**A target band gap among crystals of four elements**

Which of 9 crystals of four elements has a band gap of 1.39 eV, within 0.20 eV? We answer this one candidate at a time. Each calculation uses DD-r2SCANH in the unnamed plane-wave code. The structures used here come from a relaxation with HSE06. The table below lists the known mean atomic mass of each candidate.

| candidate | structure | mean atomic mass (u) |
|---|---|---|
| MgZrTiO5 | Cmc2_1 | 30.4 |
| Mg2ZrTi3O10 | Cm | 27.7 |
| Zr4PdPt3Ge4 | P-43m | 112.3 |
| InAgGeSe4 | I-4 | 87.3 |
| Cd2Sn2AsP3 | C2 | 78.8 |
| Mg2Zr3TiO10 | Cm | 33.1 |
| Ti4PdPt3Ge4 | P-43m | 97.8 |
| Mg2AlCuSe4 | I-42m | 56.9 |
| LaLuGa2O6 | R32 | 54.9 |

We limit the rule to crystals of four elements. For these, earlier results show that a higher mean atomic mass mostly means a smaller band gap. The next candidate is chosen accordingly.

The first calculation is for LaLuGa2O6. It yields 6.57 eV. The result lies above the target. So we move to a higher mean atomic mass. Zr4PdPt3Ge4, with 112.3 u, gives 1.33 eV. This crystal is the one we were looking for. The search ends.